**Adjustment of the in-plane stress of In4AsP3 (Cm) by variation of the biaxial strain in the (010) plane**

The question is at which biaxial strain in the (010) plane the in-plane stress of In4AsP3 (Cm) reaches -1.2 GPa, within 0.1 GPa. It is answered by PBEsol calculations in VASP 6.6.1. No settings other than -1, -0.5, +0.5 and +1 % are accessible for the runs.

First, +1 % is tried. This gives 1.2 GPa.

Because more stretching needs more tensile stress, a value that is too high indicates on which side the next setting should lie. The setting +0.5 % was taken and yielded 0.6 GPa.

From a straight line through the last two results, the target is expected near -1.00 %. The run is made at -1 % and gives -1.2 GPa.

The result lies close enough to the target, and no further runs are needed. In total, three runs were made.